For CaSO4 (F-43m), the volume per atom is to be brought to 26.510 Å³, within 0.010 Å³, by choosing the strain along [111] under uniaxial stress. Calculations with RPBE in the unnamed plane-wave code at different settings settle the question. Calculations are available only at -2, -1, 0, +1 and +2 %, so the answer has to be chosen from among these settings.

The search opens with a run at 0 %, which gives 26.575 Å³. The result up to now is too high. It is known that stretching a crystal usually gives it more volume, so the setting should be changed in that sense, and we therefore try -2 %, obtaining 26.443 Å³. Taking the last two runs as points on a straight line puts the target at roughly -1.0 %. Running at -1 %, as near to that as the settings allow, gives 26.514 Å³. That is close enough to the target, and the search is complete after three runs.

In order of execution, the runs just described are summarised below.

```
strain (%)  volume per atom (Å³)
0                         26.575
-2                        26.443
-1                        26.514
```